For CaZrO3 (P3m1), we want a strain normal to the plane of -2.32 % (within 0.20 %) and ask which biaxial strain in the (0001) plane gives it. Calculations with SevenNet-l3i5+D3(BJ) in SevenNet were used to find out. Our choice was restricted to the settings we could actually run, which were -2, -1, +1 and +2 %.

We started at +1 % and got -1.14 %.
Our current value is too high. From physics we expect that a crystal that is stretched in a plane usually gets thinner across it. Following that, we chose +2 %, and it gave -2.36 %.
That is within the tolerance, so the search stops here.
If we interpolate between our runs, the value would be exactly -2.32 % at roughly +1.97 %.